# Looking through crystals that contain oxygen for the target effective electron mass

Goal: find which of 10 crystals that contain oxygen has an effective electron mass of 0.43 mₑ, within 0.03 mₑ. We calculate the effective electron mass one candidate at a time with rev-vdW-DF2 in CP2K 2026.2. Before these calculations, another method, r2SCAN, relaxes the crystal structures.

The band gaps of the candidates come from earlier calculations and are listed below.

| candidate | structure | band gap (eV) |
|---|---|---|
| Hf3N2O3 | Cmcm | 3.44 |
| CaHfO3 | cubic perovskite | 3.74 |
| GeSnO4 | Pnc2 | 1.32 |
| LaYAl2O6 | Imm2 | 4.09 |
| Sr2AlBiO6 | Fm-3m | 0.47 |
| Ba2ScNbO6 | P4/mmm | 0.51 |
| BaTiO3 | cubic perovskite | 1.71 |
| Si2SnO6 | C222 | 3.40 |
| Mg4ZrSnO8 | P2/m | 3.57 |
| Zr2HfTiO8 | C222 | 2.91 |

Among crystals that contain oxygen, a larger band gap mostly goes with a larger effective electron mass, according to earlier results. The search uses this to pick candidates.

First candidate: CaHfO3. Its effective electron mass comes out at 0.51 mₑ. We need a lower value and turn to Si2SnO6, with a smaller band gap of 3.40 eV. It returns 0.59 mₑ. Si2SnO6 goes the wrong way despite its band gap. The band gap alone does not decide the outcome, and the search goes on. We need a lower value and turn to Zr2HfTiO8, with a smaller band gap of 2.91 eV. It returns 0.84 mₑ. Against expectation, Zr2HfTiO8 takes us further from the target. Clearly the band gap is not the only factor. We carry on. We need a lower value and turn to Ba2ScNbO6, with a smaller band gap of 0.51 eV. It returns 0.43 mₑ. This crystal is the one the search looks for, so it stops here.